At which share of In replaced by Ga does InN (zinc blende) have a density of 6.655 g/cm³, to within 0.030 g/cm³? Calculations with SevenNet-l3i5+D3(BJ) in SevenNet are used to answer this. Runs are possible only at the following settings: 0, 25, 50, 75 and 100 %.

A first run at 0 % comes out at 6.745 g/cm³. Starting from an end setting gave a result that is too high. The search therefore proceeds in the one direction left open, to 25 %, where the result is 6.670 g/cm³. With this result inside the tolerance, no further runs are needed.